The question addressed here is at which pressure the lattice parameter b of ZrTiSiGe (Pm) reaches 3.633 Å, within 0.004 Å, and it is answered by LDA calculations in GPAW 26.7.0. Calculations are available only at 0, 3, 6, 9 and 12 GPa, so the answer can be given only in terms of these settings.

A first calculation at 0 GPa gives a value of 3.713 Å. The value obtained so far is too high, and since pressure usually shortens the lattice parameters, the next run was placed at 3 GPa, which gave 3.691 Å. A straight line through the last two runs reaches the target at about 10.9 GPa. The nearest available setting is 12 GPa, which gives 3.634 Å. Since this agrees with the target of 3.633 Å within the tolerance, no further runs are needed.